This search looks for the biaxial strain in the (001) plane at which the band gap of K2Te (antifluorite) comes to 2.934 eV, within 0.003 eV. Each run uses HSE06 in PySCF. Relaxation of the structures was done earlier, with PBEsol. Only the values -2, -1, 0, +1 and +2 % can be sampled in the calculations.

The first run, at 0 %, gives 2.911 eV. Too low so far. To find the direction, a second run is made at +1 %, giving 2.860 eV. The last change moved the value away from the target. At −1 %, on the other side, the result is 2.925 eV. The direction was right, but the step was too small. A run further on, at −2 %, gives 2.932 eV. This meets the target of 2.934 eV within the tolerance. The search ends.